Among 11 crystals that contain gallium, one with a minimum direct gap of 2.51 eV is sought, within 0.20 eV. The minimum direct gap comes from PBEsol0 runs in VASP, one candidate after the other. Before these calculations, each structure was relaxed with PBEsol. Each candidate's mean atomic mass, known beforehand, is given below.

```json
[
  {"candidate": "GaInAs2", "structure": "R3m", "mean atomic mass (u)": 84},
  {"candidate": "Sc2GaInO6", "structure": "P-6m2", "mean atomic mass (u)": 37},
  {"candidate": "GaIn2As3", "structure": "P3m1", "mean atomic mass (u)": 87},
  {"candidate": "Ga7As2P3N2", "structure": "Cm", "mean atomic mass (u)": 54},
  {"candidate": "ScGaInN3", "structure": "P3m1", "mean atomic mass (u)": 45},
  {"candidate": "Al2GaIn3Sb6", "structure": "P3m1", "mean atomic mass (u)": 100},
  {"candidate": "GaP", "structure": "zinc blende", "mean atomic mass (u)": 50},
  {"candidate": "ScGaIn2O6", "structure": "R3", "mean atomic mass (u)": 44},
  {"candidate": "ScGaCu2O4", "structure": "P-3m1", "mean atomic mass (u)": 38},
  {"candidate": "LiGaW2O8", "structure": "P2/c", "mean atomic mass (u)": 48},
  {"candidate": "AlGaO3", "structure": "R32", "mean atomic mass (u)": 29}
]
```

Earlier results for crystals that contain gallium show that those with a higher mean atomic mass mostly have a smaller minimum direct gap. This guides the choice of candidate.

First: AlGaO3. Result: 6.73 eV. Too high. Next comes GaInAs2, with a higher mean atomic mass of 84 u. Result: 1.05 eV. Below the target. Ga7As2P3N2 has a lower mean atomic mass, 54 u, and gives 1.93 eV. The last two results, joined by a straight line, reach the target at a mean atomic mass of about 34 u. Of those left, Sc2GaInO6 (37 u) is closest. It gives 4.88 eV. A straight line through the last two results puts the target at a mean atomic mass of about 51 u. GaP comes nearest among those left, at 50 u, and gives 3.45 eV. The search ends here without a match. Going by the results so far and the search rule, the wanted crystal should have a mean atomic mass between 50 u and 54 u. None of the untried candidates falls in that range. The closest result was that of Ga7As2P3N2, at 1.93 eV.